Which of 10 single layers has an ionisation energy of 5.20 eV, within 0.07 eV? Candidates are calculated one after another with PBE+D3, run in GPAW. Relaxation of the structures was done earlier, with PBE, a different method. Earlier calculations give the following values of band gap for the candidates.

| candidate | band gap (eV) |
|---|---|
| BiBr3 | 2.963 |
| Sb2SeS2 | 0.722 |
| Sb2Se3 | 0.566 |
| BiSb3Te6 | 0.582 |
| Sb4Te5S | 0.821 |
| BiI3 | 2.572 |
| Sb2Te3 | 0.774 |
| Be2SnSe6O | 1.422 |
| Ga2In4Se3S3 | 1.510 |
| Sb4SeS5 | 0.653 |

Among single layers, a larger band gap has mostly gone with a higher ionisation energy in earlier results. The choice is guided by this.

For BiSb3Te6, taken first, the ionisation energy is 4.52 eV. Below target, so the next candidate has a larger band gap: Be2SnSe6O at 1.422 eV, giving 5.94 eV. A linear estimate from the last two results places the target near a band gap of 0.984 eV. The closest remaining candidate, Sb4Te5S at 0.821 eV, gives 4.83 eV. No crystal was found after three runs. A band gap between 0.821 eV and 1.422 eV is indicated by the results and by the rule that guided the search. No untried candidate lies in this interval. The nearest value obtained was 4.83 eV, for Sb4Te5S.